Search over biaxial strain in the (010) plane for a chosen density of Al4Sb3As (Cm)

I want to know at which biaxial strain in the (010) plane the density of Al4Sb3As (Cm) reaches 3.939 g/cm³, within 0.008 g/cm³. I answer this with PET-OMat-S calculations in UPET. The available runs cover -1.5, -0.75, 0, +0.75 and +1.5 % and nothing in between.

I start at 0 % and get 4.001 g/cm³. With the value too high, I used what is known from physics: stretching a crystal usually lowers its density. That pointed me to +0.75 %, and the run gave 3.961 g/cm³. Drawing a straight line through the last two results puts the target at about +1.16 %. At +1.5 %, the nearest setting I can use, the result is 3.919 g/cm³. The search ends without a match. The target, 3.939 g/cm³, falls between the results for the neighbouring settings +0.75 % and +1.5 %, and neither of them is close enough. I list +1.5 % as the nearest, with 3.919 g/cm³. Interpolating linearly between the two, I would expect the target at about +1.14 %.

The table below gives every run, in the order in which I ran them.

```
strain (%)  density (g/cm³)
0                     4.001
0.75                  3.961
1.5                   3.919
```